## Finding the shear strain between [100] and [001] that gives Pt2SiGe (Pmc2_1) the wanted mean nearest-neighbour distance

Goal: the shear strain between [100] and [001] that brings the mean nearest-neighbour distance of Pt2SiGe (Pmc2_1) to 2.433 Å, within 0.001 Å. Each run is a calculation with PET-OMAD-S in UPET 0.3.1. The calculations can be set up at 0, +1.5, +3 and +4.5 %, and at no other settings.

At 0 % the result is 2.438 Å.

The value from the first run, taken at an end of the range, was too high. The settings left to try all lie on the same side of it. Of these, +3 % is next, with a result of 2.433 Å.

The result is within the tolerance, so no further runs are needed. The search took two runs in total.